### Target change in volume per atom of Mn3Si (Pm-3n) and the corresponding pressure

For Mn3Si (Pm-3n), the pressure that brings the change in volume per atom to -0.983 % within 0.100 % was sought through calculations with SevenNet-0 in SevenNet 0.13.0. Results can be obtained at 2, 4, 6 and 8 GPa, and at no other settings.

A first run was made at 4 GPa and gave -1.903 %.

As the value was too low and the direction of change was not yet known, a second run was made at 2 GPa. It gave -1.006 %.

This lies within the tolerance, and the search was ended after two runs.